Target: a minimum optical phonon frequency of 178.1 cm⁻¹, within 8.0 cm⁻¹. Candidates: 14 crystals with the half-Heusler structure. Method: PET-OMAD-S in UPET, one candidate per run. From earlier calculations, the candidates have the following mean nearest-neighbour distances:

```
candidate  mean nearest-neighbour distance (Å)
MgCdGe                                    2.76
ScNiSb                                    2.61
HfNiSi                                    2.48
ZnAgSb                                    2.75
CdAgSb                                    2.84
InNiSb                                    2.68
GaInPt                                    2.67
LiCdN                                     2.30
NbRuSb                                    2.65
VCoSi                                     2.32
YPtAs                                     2.75
PtIrSi                                    2.43
AlInPt                                    2.67
MgPtSb                                    2.72
```

Among crystals with the half-Heusler structure, earlier results link a larger mean nearest-neighbour distance to a lower minimum optical phonon frequency in most cases. The search uses this. The first run, on InNiSb, yields 137.7 cm⁻¹. Too low, so the search moves to a smaller mean nearest-neighbour distance and takes ScNiSb (2.61 Å), which yields 195.0 cm⁻¹. The last two results, joined by a straight line, place the target at a mean nearest-neighbour distance of about 2.63 Å. NbRuSb, at 2.65 Å, is nearest and gives 182.7 cm⁻¹. This is the crystal the search was looking for.